In this example we ask which of 8 point defects in crystals that contain carbon has a defect formation energy of 7.26 eV, within 0.40 eV. The defect formation energy is calculated for one candidate at a time, using PBEsol in CP2K. We start from earlier calculations, which provide the outward shift of the neighbours of each candidate. The following table summarizes them.

```
candidate   crystal structure                                              defect  mean outward shift of neighbours (Å)
Si2GeC                   P3m1          Si vacancy (4-fold site), cell of 35 atoms                                 0.135
SiC                    P6_3mc          Si vacancy (site 1 of 2), cell of 31 atoms                                 0.240
Ta3CN2                    R32                         N vacancy, cell of 23 atoms                                 0.021
CaH2CClO3                C2/m                        Ca vacancy, cell of 31 atoms                                 0.084
Sr2Sc2As2C              P-6m2                         C vacancy, cell of 27 atoms                                 0.308
Ge2PbC3                  P3m1   Pb-on-Ge antisite (site 2 of 2), cell of 24 atoms                                 0.168
Hf4C3N                  Pm-3m  Hf vacancy (next to 4 C and 2 N), cell of 31 atoms                                 0.100
Si2Ge3C                  P3m1                  Ge-on-C antisite, cell of 54 atoms                                 0.303
```

For point defects in crystals that contain carbon, earlier results suggest a simple rule: where the outward shift of the neighbours is larger, the defect formation energy is mostly lower. We let this rule guide the search.

1. The first candidate is the Ca vacancy in CaH2CClO3, with a calculated defect formation energy of 8.35 eV.
2. The result lies above the target. We therefore turn to the Hf vacancy in Hf4C3N, which has a larger outward shift of the neighbours of 0.100 Å, and obtain 7.38 eV.

Its value matches the target of 7.26 eV within the tolerance, so this crystal is the one we sought.